Which of 14 crystals that contain aluminium has an elastic constant C12 of 24.99 GPa, within 6.00 GPa? The elastic constant C12 is calculated with PET-OMat-S in UPET, one candidate at a time.

The volume per atom of the candidates, from earlier calculations, is as follows.

| candidate | volume per atom (Å³) |
|---|---|
| AlCo (CsCl type) | 11.59 |
| Hf4AlInC2 (P-6m2) | 17.25 |
| AlNi4CuSe8 (F-43m) | 19.08 |
| Al2AgAsSe2 (I-4m2) | 24.77 |
| Ti2TaAlC2 (P6_3/mmc) | 13.11 |
| TaAlCoCu (P4mm) | 13.45 |
| LaAl2N3 (P-3m1) | 11.38 |
| Al2In5As3P4 (R3m) | 26.02 |
| Al4InBN6 (P3m1) | 10.73 |
| Al5Co4Ru (P4/mmm) | 12.03 |
| AlCuIr (P3m1) | 13.86 |
| Al2Si2O7 (Fd-3m) | 8.52 |
| Al2GaB2N5 (R3m) | 9.01 |
| Al4Ni2AgRh (P4/mmm) | 13.53 |

In crystals that contain aluminium, as earlier results show, the elastic constant C12 is mostly lower where the volume per atom is larger. This points to which candidate to take.

Our first choice is Al2GaB2N5, and its elastic constant C12 is 187.21 GPa. Since the value is too high, we choose Hf4AlInC2, whose volume per atom is larger, at 17.25 Å³. Its result is 66.44 GPa. The linear estimate from the last two results is a volume per atom of about 20.08 Å³. Of the crystals left, AlNi4CuSe8, at 19.08 Å³, is nearest, and it gives 66.13 GPa. To bring the value down, we pick a crystal whose volume per atom is larger: Al2AgAsSe2, at 24.77 Å³. The result is 24.32 GPa. Its value matches the target of 24.99 GPa within the tolerance, and the search stops after four runs.